For IrO2 (rutile), the question is which pressure yields an electron mean free path at 300 K of 16.72 nm, within 0.04 nm. The answer is sought through PBEsol calculations performed with the unnamed code. Only the settings 0, 1.5, 3 and 6 GPa are accessible to the calculations.

The run at 0 GPa returns 16.31 nm. An extreme setting was used for the first run, and the resulting value fell short of the target. The remaining settings all lie on one side of it. Of these, 1.5 GPa came next and gave 16.52 nm. On a linear estimate from the last two runs, about 2.9 GPa is required. The run at 3 GPa, closest to this, gives 16.73 nm. The target is thereby reached within the tolerance, which ends the search after a total of three runs.